We are given 15 crystals that contain barium. We look for one whose elastic constant C12 equals 99.0 GPa to within 3.0 GPa. Each candidate is calculated separately with MACE-MPA-0 in MACE. Before starting, we collect the mean nearest-neighbour distance of each candidate. These results come from earlier calculations and appear in the table below.

| candidate | structure | mean nearest-neighbour distance (Å) |
|---|---|---|
| Ba2MoGeO6 | P4/mmm | 2.157 |
| BaS | rock salt | 3.232 |
| BaSiSO2 | P4/mmm | 2.250 |
| KBaZrNbO6 | F-43m | 2.224 |
| Ba3Zr2PbO9 | P-3m1 | 2.305 |
| BaCaHf2O6 | P4mm | 2.178 |
| Ba3GeSe4 | Pm-3m | 3.245 |
| BaMg2Bi2 | P-3m1 | 3.082 |
| BaSrZr2O6 | Fm-3m | 2.288 |
| Ba2SrHf3O9 | P-3m1 | 2.261 |
| Ba3HfSnO7 | I4mm | 2.263 |
| BaMgS2 | R-3m | 2.853 |
| BaCaSn2O6 | P4/mmm | 2.219 |
| BaSrTiNbO6 | F-43m | 2.186 |
| Ba4ScTa2SbO12 | P4/mmm | 2.203 |

We can use a trend found in earlier results for crystals that contain barium. In these crystals, the elastic constant C12 is mostly lower where the mean nearest-neighbour distance is larger. That guides our choice.

Step 1: calculate KBaZrNbO6. The result is 82.2 GPa. This is too low. So we choose a crystal with a smaller mean nearest-neighbour distance: BaCaHf2O6, with 2.178 Å. It gives 98.2 GPa. This is within the tolerance. So this crystal is the one we were looking for.